Control of mean nearest-neighbour distance in Fe4Ni3Pt (P4/mmm) by shear strain between [001] and [110]

The objective is a mean nearest-neighbour distance of 2.4617 Å for Fe4Ni3Pt (P4/mmm), to within 0.0020 Å, by adjusting the shear strain between [001] and [110]. Each run is an EAM calculation in LAMMPS. Only the following settings can be evaluated: 0, +2.25, +4.5 and +6.75 %.

At 0 %, the initial run gives 2.5108 Å.

The opening run was placed at the end of the range and returned a value above the target. This leaves candidate settings on one side only. The run at +4.5 % follows and yields 2.4824 Å.

Drawing a straight line through the two most recent results gives an estimate of about +7.8 %. At +6.75 %, the nearest setting available, the value is 2.4629 Å.

This satisfies the tolerance, and the search is concluded.